Task: find the strain along [11-20] under uniaxial stress at which the minimum direct gap of WMo3S8 (P-6m2) reaches 1.652 eV, within 0.007 eV. We answer this with PBE+D3(BJ) calculations in VASP 6.6.1. Pick the setting from this list: -1.5, -0.75, 0, +0.75 and +1.5 %. Other values cannot be run.

We start at 0 %. The result is 1.580 eV. The result is below the target. To find the direction, we run at +0.75 %. This gives 1.547 eV. We draw a straight line through the last two results. It meets the target at about −1.64 %. We run at −1.5 %, the closest setting we have, and get 1.653 eV. This lies within the tolerance. The search took three runs.